Among crystals of four elements: which crystal has the volume per atom we need

Which of 12 crystals of four elements has a volume per atom of 19.96 Å³, within 0.70 Å³? We calculate the volume per atom with PET-OMAD-S in UPET, one candidate at a time. The mean atomic mass is already known for every candidate. Here it is:

| candidate | mean atomic mass (u) |
|---|---|
| Sc4Al3InN8 (P2/m) | 30.48 |
| Al2In2SbAs3 (R3m) | 78.77 |
| ZrHfNb2N4 (P-6m2) | 63.94 |
| Zr2Hf2Ti3N7 (R3m) | 55.79 |
| LaCuTeO (P4/nmm) | 86.51 |
| CsKSn2P2 (P3m1) | 78.56 |
| Ti2MoCN2 (Imm2) | 38.62 |
| Al3Ga3Sb2As4 (Pm) | 69.44 |
| HfNb2VN4 (P2/m) | 58.91 |
| In3AsPN (Imm2) | 77.39 |
| TiAl3WSn (Fdd2) | 71.89 |
| AlIn2BAs4 (Cm) | 70.89 |

Earlier results for crystals of four elements link the two properties: a higher mean atomic mass mostly comes with a larger volume per atom. This holds for crystals of four elements, and we use it to guide the choice.

1. The first candidate is Zr2Hf2Ti3N7. Its volume per atom comes out as 10.61 Å³.
2. The result is too low. We move to a higher mean atomic mass and take In3AsPN (77.39 u). It gives 22.49 Å³.
3. A linear estimate through the last two points gives a mean atomic mass of about 72.79 u. Among the remaining crystals, TiAl3WSn is nearest (71.89 u). We get 19.27 Å³.

This is the crystal we were looking for.